To find a density of states near the Fermi level of 0.63 states/eV per atom within 0.02 states/eV per atom among 11 films that contain niobium, we calculated the candidates one at a time with LDA in Quantum ESPRESSO. From earlier calculations, the candidates have the following values of mean nearest-neighbour distance:

```
candidate        crystal structure                     film  mean nearest-neighbour distance (Å)
Ta2Nb2BC(10-10)              P-3m1                   10.8 Å                               2.1675
NbSiC2(10-10)               P6_3mc                   13.8 Å                               1.9083
TaNbN2(11-20)                P-6m2                    8.8 Å                               2.1267
Hf3Nb2C5(001)                    –  12 Å, Nb at the surface                               2.1621
NbMo5(010)                    Cmmm                   13.3 Å                               2.6621
Nb2W3Mo2(100)                 C2/m                    9.9 Å                               2.6587
Ti3NbN4(11-20)                R-3m                    4.5 Å                               2.0357
Ta2NbN3(010)                  Ima2                   13.4 Å                               2.0318
Nb2N(11-20)                  P-31m                   10.5 Å                               2.0977
TaNbC2(11-20)                 R-3m                    6.2 Å                               2.1023
NbN(10-10)               NiAs type                    7.6 Å                               2.1254
```

Earlier results for films that contain niobium show that those with a larger mean nearest-neighbour distance mostly have a higher density of states near the Fermi level. This helps decide which candidate to try next. A first calculation for Ta2Nb2BC(10-10) gives a density of states near the Fermi level of 0.72 states/eV per atom. That is too high, so next comes a crystal with a smaller mean nearest-neighbour distance: Ti3NbN4(11-20), at 2.0357 Å. It gives 0.64 states/eV per atom. This is the crystal the search was after, found after two runs.